**Finding the pressure that gives H7C11N (P2_1/c) a target lattice parameter a**

Goal: a lattice parameter a of 8.86 Å for H7C11N (P2_1/c), within 0.04 Å, by varying the pressure. All runs use HSE06+D3 in VASP 6.6.1. Calculations can be run at 0, 1, 2 and 4 GPa and at no other settings.

Starting at 1 GPa, the result is 9.31 Å. It is known that pressure usually shortens the lattice parameters. As the value so far is too high, 2 GPa is chosen next and yields 9.12 Å. Drawing a straight line through the last two runs puts the target at about 3.4 GPa. The run at 4 GPa, nearest to it, gives 8.84 Å. This meets the target 8.86 Å within the tolerance. The search ends here, after three runs.

Each run from this workflow appears below, in the sequence in which it was made.

```json
[
  {"pressure (GPa)": 1, "a (Å)": 9.31},
  {"pressure (GPa)": 2, "a (Å)": 9.12},
  {"pressure (GPa)": 4, "a (Å)": 8.84}
]
```